### Finding the pressure that gives FeS2 (Pa-3) a chosen mean nearest-neighbour distance

Calculations with PBEsol in VASP 6.6.1 are used to find the pressure at which FeS2 (Pa-3) has a mean nearest-neighbour distance of 2.13 Å. A deviation of up to 0.01 Å is accepted. Runs can only be done at 0, 5, 10, 15 and 20 GPa.

The first run, at 0 GPa, gives 2.19 Å. So far the result is too high. It is known that pressure usually brings the atoms closer together. This points to 5 GPa as the next setting, which gives 2.17 Å. By a linear estimate from the last two runs, the target lies at about 15.0 GPa. The next run uses the nearest setting, 15 GPa, and gives 2.15 Å. A linear estimate from the last two runs points to about 25.0 GPa. The closest setting on offer is 20 GPa. It gives 2.13 Å. This is within the tolerance, and the search ends after four runs.